Determination of the biaxial strain in its plane that sets the density of states near the Fermi level of NbWSe2S2 (single layer)

To find the biaxial strain in its plane giving NbWSe2S2 (single layer) a density of states near the Fermi level of 0.475 states/eV per atom (tolerance 0.005 states/eV per atom), a series of PBEsol calculations was run in FLEUR. Calculations are available only at the following settings: 0, +1.5, +3 and +4.5 %.

The search starts at +1.5 %, with a result of 0.489 states/eV per atom.

The result exceeds the target. A second run at +3 %, needed to establish the direction, yields 0.462 states/eV per atom. The search ends without a match. Between the adjacent settings +1.5 % and +3 % the result crosses the target of 0.475 states/eV per atom, yet both results lie outside the tolerance. Best result: 0.462 states/eV per atom, at +3 %. Estimated setting for 0.475 states/eV per atom by linear interpolation: about +2.3 %.